Which biaxial strain in the (110) plane gives GaInAsP (P-4m2) the wanted volume per atom

The question was at which biaxial strain in the (110) plane the volume per atom of GaInAsP (P-4m2) reached 25.047 Å³, within 0.050 Å³. We answered it with PET-OMat-S calculations in UPET. The answer had to come from runs at -3.6, -2.4, -1.2 and 0 %. Those were the only settings allowed.

At -2.4 %, the first run gave 24.416 Å³. The current value was too low. The next step followed from the fact that stretching a crystal usually gives it more volume. We chose 0 %. It gave 25.064 Å³. That fell within the tolerance. No further run was needed.